The question is simple to state: what biaxial strain in the (001) plane gives Cu3Ag3Bi2 (Pmm2) an in-plane stress of -2.56 GPa, to within 0.20 GPa? Calculations with PBE in VASP 6.6.1 provide the answer. For this question, I am limited to -3, -1.5, +1.5 and +3 %.

At +1.5 % the calculation gives 0.46 GPa. My result is too high at this point. Since more stretching needs more tensile stress, the next setting should be -1.5 %. It gives -1.20 GPa. The linear estimate from the last two runs puts the target at about -4.0 %. The nearest setting I can use is -3 %, and there I get -2.68 GPa. With this I have reached -2.56 GPa within the tolerance, after three runs in all.